### A search over the biaxial strain in the (0001) plane for a wanted minimum direct gap of SiO2 (P3_121)

We look for the biaxial strain in the (0001) plane that brings the minimum direct gap of SiO2 (P3_121) to 6.85 eV within 0.01 eV, calculating with r2SCAN+D4 in VASP. The structures used here had been relaxed beforehand with a different method, PBEsol. Within this protocol, a run can be made at each of -3, -2, -1 and 0 %, and at no setting outside this list.

We begin at 0 %, which yields 6.77 eV.

The starting setting was the most extreme one available, and the value it produced was too low. It follows that the answer must lie among the settings on one side only. The next step therefore takes -2 %, with the result 6.86 eV.

This value satisfies the tolerance, so the protocol stops at this point.